Solution: the pressure needed for a given mean nearest-neighbour distance of Y3ZnTlP4 (P-43m)

The task is to find the pressure at which Y3ZnTlP4 (P-43m) has a mean nearest-neighbour distance of 2.6176 Å, to within 0.0010 Å. The mean nearest-neighbour distance is calculated with PBE in GPAW 26.7.0. Only the settings 0, 1, 2 and 3 GPa are available for the runs, so the answer has to be one of these.

The first run, at 0 GPa, gives 2.6388 Å. The value so far is too high. Since pressure usually brings the atoms closer together, the next setting to try is 2 GPa, which gives 2.6180 Å. This is within the tolerance of the target, so the search ends here.